The task is to find, among 10 crystals that contain barium, one with a volume per atom of 11.94 Å³ within 0.30 Å³. Candidates are calculated one after another using PBE+U in VASP. The following table gives the known mean atomic mass for each candidate.

\begin{tabular}{lrr}
\hline
candidate & structure & mean atomic mass (u) \\
\hline
Ba2PrMn3O9 & P-3c1 & 48.3 \\
Ba4CrAuO6 & Cmcm & 74.5 \\
BaGdCuTe3 & Cmcm & 123.5 \\
Ba3Mn2WO9 & P6\_3/mmc & 56.6 \\
Ba3LaCr2O8 & Amm2 & 55.9 \\
Ba2Ni2CuO5 & Cmmm & 53.6 \\
Ba2Mn2O5 & Ima2 & 51.6 \\
BaYMn2O6 & C2/m & 43.2 \\
Ba2Y2Fe4O11 & Cmmm & 44.8 \\
BaSr2Co3O6 & P6\_322 & 48.8 \\
\hline
\end{tabular}

Previous work on crystals that contain barium shows that a higher mean atomic mass mostly comes with a larger volume per atom, which gives us a sensible order in which to try the candidates.

1. First, Ba2PrMn3O9 is calculated, giving a volume per atom of 12.41 Å³.
2. This is too high, so the next candidate should have a lower mean atomic mass: Ba2Y2Fe4O11, with 44.8 u. It gives 12.76 Å³.
3. The result for Ba2Y2Fe4O11 moved away from the target, against the rule of thumb, so the mean atomic mass is not all that matters. The search continues. To bring the value down, we pick a crystal with a lower mean atomic mass: BaYMn2O6, at 43.2 u. This gives 12.07 Å³.

That is within the tolerance, so the search ends here after three runs.